For InAs (zinc blende), we search for the share of In replaced by Ga that gives a band gap of 0.347 eV within 0.040 eV. The calculations use r2SCAN+D4 in the unnamed code. Only the settings 25, 50, 75 and 100 % are open to calculation.

At 100 %, the first run yields 1.063 eV. A first result above the target at the outermost setting leaves only one direction open. The search therefore turns to 75 % and finds 0.641 eV. A straight line through the two latest results crosses the target near 58 %. We therefore calculate at 50 %, the nearest setting, and get 0.369 eV. This is close enough to the target of 0.347 eV, which ends the search after three runs.